Finding a crystal with a wanted formation energy among crystals that contain tungsten

I searched 9 crystals that contain tungsten for a formation energy of -0.36 eV/atom, allowing 0.01 eV/atom. The calculations were made with revTPSS in VASP 6.6.1, one candidate after another. As a starting point, here are the mean nearest-neighbour distances of the candidates from earlier calculations.

| candidate | structure | mean nearest-neighbour distance (Å) |
|---|---|---|
| WSe3 | P-1 | 2.395 |
| TaCo6W | Fm-3m | 2.523 |
| WAs2 | P6_222 | 2.695 |
| NbW2 | I4/mmm | 2.738 |
| Ga3In3WO12 | R3 | 1.957 |
| TaW4Mo3 | Cmmm | 2.715 |
| WGe2 | P6_222 | 2.645 |
| WS3 | P4/ncc | 2.216 |
| TaWC2 | Pmm2 | 2.207 |

In earlier results for crystals that contain tungsten, the mean nearest-neighbour distances and formation energies mostly rise together, a larger mean nearest-neighbour distance going with a higher formation energy. I used this when choosing among the candidates.

For WS3, the first candidate, the result was -0.21 eV/atom.

Since this exceeds the target, I turned to a crystal with a smaller mean nearest-neighbour distance, namely TaWC2 (2.207 Å), and obtained -0.27 eV/atom.

That is too high, so I took a crystal with a smaller mean nearest-neighbour distance next: Ga3In3WO12, with a mean nearest-neighbour distance of 1.957 Å. It gave -1.73 eV/atom.

I regret that the search ended without finding a crystal that meets the requirement. By the rule that guided it and by the results obtained, the mean nearest-neighbour distance of the wanted crystal should fall between 1.957 Å and 2.207 Å. No untried candidate lies in that interval. Of all the crystals computed, TaWC2 came closest, with -0.27 eV/atom.